Calculations with LDA in CP2K 2026.2 are used to identify which of 11 crystals of space group C222 has a formation energy of -0.61 eV/atom, within 0.08 eV/atom. The candidates are treated one at a time. The volume per atom of each candidate is known from earlier calculations and is listed below.

| candidate | volume per atom (Å³) |
|---|---|
| Y2Sc5AlN8 | 11.44 |
| Y2Sc5InN8 | 11.88 |
| GeC2O6 | 10.12 |
| Al5InP6 | 20.72 |
| Al5InSb6 | 29.18 |
| Si2SnO6 | 15.54 |
| SiSn | 20.57 |
| Al6AsP5 | 20.37 |
| Al6SbAs4P | 22.82 |
| Al5InAs6 | 23.10 |
| In6SbAsP4 | 26.70 |

Among crystals of space group C222, a larger volume per atom has mostly gone with a higher formation energy in earlier results, and the search makes use of this.

The first candidate is Al6SbAs4P, whose formation energy comes out as -0.45 eV/atom. As the value exceeds the target, the next candidate is chosen with a smaller volume per atom. This is Al5InP6 (20.72 Å³), which yields -0.56 eV/atom. The search is complete, since this crystal meets the target, -0.61 eV/atom.